# The defect formation energy of point defects in crystals that contain titanium: a targeted search

The question is which of 9 point defects in crystals that contain titanium has a defect formation energy of 0.9 eV, within 0.2 eV. We calculate the defect formation energy for one candidate at a time, with PBE+D3(BJ) in GPAW.

The following table gives, for each candidate, the outward shift of the neighbours as found in earlier calculations.

```
candidate  crystal structure                                                                              defect  mean outward shift of neighbours (Å)
TiTeS                   P3m1                                                  Te-on-S antisite, cell of 27 atoms                                   0.1
TiSnSeS3                P3m1                                                 Sn-on-Se antisite, cell of 24 atoms                                   0.1
HfTi4Se10              P-3m1                                          Ti vacancy (site 2 of 2), cell of 44 atoms                                  −0.1
HfTiSe2S2               P2/m                                                        Ti vacancy, cell of 23 atoms                                   0.0
TiSn3Se8               P-3m1                                          Se vacancy (site 1 of 4), cell of 35 atoms                                   0.0
TiAsCl                  P3m1                Ti vacancy, +1% biaxial strain in the (0001) plane, cell of 26 atoms                                  −0.1
ZrHfTiSe6               P3m1                                                        Hf vacancy, cell of 35 atoms                                   0.0
ZrTiSe2S2               P3m1  S vacancy (next to 3 Zr), −3% biaxial strain in the (0001) plane, cell of 23 atoms                                   0.0
TiSe2              CdI2 type              Se vacancy, −3.6% biaxial strain in the (0001) plane, cell of 26 atoms                                   0.2
```

The choice is guided by earlier results for point defects in crystals that contain titanium. In those, crystals with a larger outward shift of the neighbours mostly show a lower defect formation energy. We begin with the Hf vacancy in ZrHfTiSe6. Result: 6.8 eV. We are above the target and go to a larger outward shift of the neighbours: the calculation for the Se vacancy in TiSe2, with an outward shift of the neighbours of 0.2 Å, yields 0.9 eV. This value matches the target of 0.9 eV, so the crystal is the one sought, and we stop here.